A search through crystals of two elements for a wanted maximum atomic spin moment

In this section I try to find which of 12 crystals of two elements has a maximum atomic spin moment of 3.187 μB to within 0.070 μB, calculating the maximum atomic spin moment of one candidate after another with r2SCAN+rVV10 in VASP. All calculations were done on structures that had previously been relaxed with PBE. Earlier calculations provide the density of states near the Fermi level of all the candidates, and these values are collected in the following table.

```
candidate           DOS within 0.2 eV of the Fermi level (states/eV per atom)
FeGe (P2_13)                                                            0.725
Co3N (P6_322)                                                           0.947
FeNi3 (Cu3Au type)                                                      0.597
Co5Ir (Amm2)                                                            0.842
Fe3N (P6_322)                                                           0.600
Fe3Pt (Cu3Au type)                                                      0.958
MnSb (NiAs type)                                                        0.414
FePd (R-3m)                                                             0.852
MnCu5 (P2/m)                                                            0.370
Fe2As (P4/nmm)                                                          0.679
AlCo (R-3m)                                                             0.615
CoPd3 (Cu3Au type)                                                      1.547
```

For crystals of two elements, earlier results indicate that a higher density of states near the Fermi level usually goes together with a smaller maximum atomic spin moment. This helped in deciding which candidate to try.

1. I started with MnCu5, and its maximum atomic spin moment comes out as 3.856 μB.
2. Since the result is too high, I chose a crystal with a higher density of states near the Fermi level next, namely AlCo (0.615 states/eV per atom), and it gives 1.787 μB.
3. From a linear estimate based on the last two results, the target lies at a density of states near the Fermi level of about 0.449 states/eV per atom. I therefore chose MnSb, the nearest remaining candidate with 0.414 states/eV per atom, which gives 3.652 μB.
4. The last two results give a straight line that reaches the target at a density of states near the Fermi level of roughly 0.464 states/eV per atom, and FeNi3, whose density of states near the Fermi level of 0.597 states/eV per atom is nearest among those left, gives 3.192 μB.

This value is sufficiently close to the target, so this crystal is the one the search was aiming for.